Mean nearest-neighbour distance of SrSnB2O6 (R-3) as a function of biaxial strain in the (0001) plane

Target: a mean nearest-neighbour distance of 1.579 Å ± 0.001 Å for SrSnB2O6 (R-3). Setting varied: biaxial strain in the (0001) plane. Method: PBE in VASP. Runs are available only at 0, +1, +2 and +3 %.

The search starts at 0 %, where the value is 1.575 Å.

The result so far is too low. Since stretching a crystal usually moves its atoms apart, the next run uses +1 %, which gives 1.579 Å.

The search is complete after two runs, since this value is within the tolerance.